Which of 8 crystals of space group R32 has an effective hole mass of 2.951 mₑ, within 0.080 mₑ? The effective hole mass is calculated with r2SCAN+rVV10 in VASP, one candidate at a time.

Values of band gap from earlier calculations are available for all candidates and are shown in the following table.

| candidate | band gap (eV) |
|---|---|
| B3PN2 | 1.988 |
| B3SbN2 | 0.619 |
| Ga6AsN5 | 0.330 |
| Al6AsN5 | 1.038 |
| Al2PbB2O7 | 5.009 |
| B3AsN2 | 1.355 |
| Sc5BN6 | 2.001 |
| BaSc2B2O7 | 4.464 |

Within crystals of space group R32, earlier results link a larger band gap to a larger effective hole mass in most cases. Candidates are chosen with this in mind.

The first candidate is BaSc2B2O7, with an effective hole mass of 2.463 mₑ. The result falls short of the target. Moving to a larger band gap, we take Al2PbB2O7 (5.009 eV), which gives 2.913 mₑ. The search therefore ends: this is the crystal sought.